## Selecting among films that contain cadmium by ionisation energy

Which of 8 films that contain cadmium has an ionisation energy of 5.0 eV, within 0.1 eV? The candidates were calculated one at a time with PBE in the unnamed code to answer this.

Earlier calculations give the band gap of every candidate, and these values are collected in the following table.

| candidate | crystal structure | film | band gap (eV) |
|---|---|---|---|
| BaCdPF(100) | P4/nmm | 6.6 Å | 0.86 |
| Mg2ZnCdO4(010) | Cm | 5.1 Å | 1.75 |
| CdSnTe3(11-20) | R3m | 4.4 Å | 1.08 |
| CdHgTeS(11-20) | R3m | 8.9 Å | 0.98 |
| Cd2Hg2Te3Se(11-20) | R3m | 11.6 Å | 0.61 |
| Cd2Hg3Te3Se2(010) | Cm | 6.9 Å | 0.95 |
| ZnCdHgTe3(010) | Imm2 | 4.6 Å | 1.54 |
| Zn6Cd2TeS7(11-20) | – | 8 Å, Te at the surface | 2.24 |

The choice of candidates was guided by a trend seen earlier for films that contain cadmium: where the band gap is larger, the ionisation energy is mostly higher as well.

1. The first calculation, for Mg2ZnCdO4(010), gives an ionisation energy of 5.6 eV.
2. Being too high, the result leads to CdSnTe3(11-20), a candidate with a smaller band gap of 1.08 eV. Its calculation gives 5.0 eV.

The value is close enough to 5.0 eV to identify this crystal as the one sought, after two runs.